The density of TaMo3Se8 (P-6m2) as a function of biaxial strain in the (0001) plane: work so far

Using r2SCAN+D3(BJ) in VASP 6.6.1, we search for the biaxial strain in the (0001) plane that brings the density of TaMo3Se8 (P-6m2) to 7.40 g/cm³, accepting any result within 0.02 g/cm³. The calculations can be done at -1.6, -0.8, 0, +0.8 and +1.6 % and at no other settings.

At 0 %, the starting point, the result is 7.29 g/cm³. Our current value was too low. Physics helps here: stretching a crystal usually lowers its density. That fixes the side of the next setting, -0.8 %, and the run there gave 7.39 g/cm³. That result falls inside the tolerance, and the search ends after two runs.